A crystal with the wanted formation energy among crystals of space group P3m1 that contain nitrogen

The task is to find, among 10 crystals of space group P3m1 that contain nitrogen, one whose formation energy is 0.232 eV/atom, within 0.050 eV/atom. I calculate candidates one by one with PBE+D3(BJ) in CP2K.

The mean nearest-neighbour distance of each candidate is known from earlier calculations and appears in the table below.

```
candidate   mean nearest-neighbour distance (Å)
GaInSbN                                    2.21
AlInSbN                                    2.16
InTlSbN                                    2.41
ZnHgNCl                                    2.14
AlGa3As2N2                                 2.10
Al6PN5                                     1.93
GaIn2AsN2                                  2.22
Al3InN4                                    1.91
Ga6PN5                                     2.00
Al2GaAsN2                                  2.02
```

Earlier results for crystals of space group P3m1 that contain nitrogen show that those with a larger mean nearest-neighbour distance mostly have a higher formation energy, and I use that to guide the choice. My first calculation is for ZnHgNCl and gives 0.106 eV/atom. That is too low, so I take a crystal with a larger mean nearest-neighbour distance next: AlInSbN, whose mean nearest-neighbour distance is 2.16 Å. It gives −0.008 eV/atom. AlInSbN breaks the rule of thumb and lands further from the target. The mean nearest-neighbour distance is only part of it. Since the result lies below the target, I pick GaIn2AsN2, whose mean nearest-neighbour distance is larger at 2.22 Å. It gives 0.028 eV/atom. Since the result lies below the target, I pick InTlSbN, whose mean nearest-neighbour distance is larger at 2.41 Å. It gives 0.243 eV/atom. It falls within the tolerance, so this crystal is the one, found after four runs.